Here the share of S replaced by Te is varied until the mean nearest-neighbour distance of WMoSeS3 (single layer) comes to 2.4616 Å, allowing 0.0100 Å either way. Each run is a PBEsol calculation in GPAW 26.7.0. Only the following settings can be run: 0, 33.3, 66.7 and 100 %.

I started at 0 %, which gives 2.4117 Å. At an end of the range, the first value was too low. There is nothing further out to try, so the search steps inward to 66.7 %, where the value is 2.5151 Å.

A straight line through the last two runs reaches the target at about 32 %. The nearest available setting is 33.3 %, which gives 2.4683 Å. That counts as a match for the target, and the search is finished after three runs.